Tuning the mean nearest-neighbour distance of TiNb2N3 (Immm) by biaxial strain in the (100) plane

Calculations with PET-OMat-S in UPET serve to establish the biaxial strain in the (100) plane at which TiNb2N3 (Immm) attains a mean nearest-neighbour distance of 2.1300 Å, within 0.0030 Å. The available runs are restricted to the settings -3, -1.5, 0, +1.5 and +3 %.

The first run, at 0 %, gives 2.1468 Å. It is known that stretching a crystal usually moves its atoms apart. With the present value too high, the appropriate next setting is -3 %, and it gives 2.1184 Å. From the last two runs, a linear estimate puts the target at approximately -1.8 %. The next run is therefore at -1.5 %, the nearest setting available, and gives 2.1317 Å. The result agrees with the target of 2.1300 Å within the tolerance, so no further run is needed.